Using PBE+D3 in CP2K, I calculated the band gap for one candidate at a time, to find which of 14 crystals of three elements reaches 2.52 eV within 0.10 eV. Before these calculations, the structures were relaxed with PBEsol. The table below lists the mean atomic mass of each candidate, which was known beforehand:

| candidate | mean atomic mass (u) |
|---|---|
| Si3Ge5C2 (R3m) | 47.1 |
| LaAlO3 (Imma) | 42.8 |
| CuAgSn2 (P3m1) | 102.2 |
| Si2P2O (Cmc2_1) | 26.8 |
| Cd2SnO4 (Pbam) | 58.2 |
| Si3SnO8 (Immm) | 27.6 |
| MgZn3O4 (Cm) | 35.6 |
| Al2CuAg (P3m1) | 56.3 |
| In4SbAs3 (Pc) | 100.7 |
| AlIn2Sb3 (I-4m2) | 103.7 |
| Ag3Au3Sb2 (P-6m2) | 144.8 |
| Sn2SeS3 (Ima2) | 68.8 |
| LiAlO2 (P4_12_12) | 16.5 |
| MgZn3S4 (I-42m) | 43.6 |

Earlier results for crystals of three elements show that those with a higher mean atomic mass mostly have a smaller band gap. I used this to guide the choice of candidates. For CuAgSn2, the first candidate, the result was 0.00 eV. That is too low, so I took a crystal with a lower mean atomic mass next: LaAlO3, with a mean atomic mass of 42.8 u. It gave 3.72 eV. Joining the last two results by a straight line suggests a mean atomic mass of about 62.0 u. I took Cd2SnO4 (58.2 u), the nearest of those left, and obtained 0.51 eV. A linear estimate from the last two results gives a mean atomic mass of about 48.6 u. The closest remaining candidate is Si3Ge5C2, with 47.1 u, which gave 0.00 eV. Contrary to the rule of thumb, Si3Ge5C2 moved the result away from the target. The mean atomic mass clearly does not decide the matter alone, and the search went on. As the value was too low, I moved to MgZn3S4, whose mean atomic mass of 43.6 u is lower. It gave 2.45 eV. The search can stop here, as this crystal matches the target value, 2.52 eV.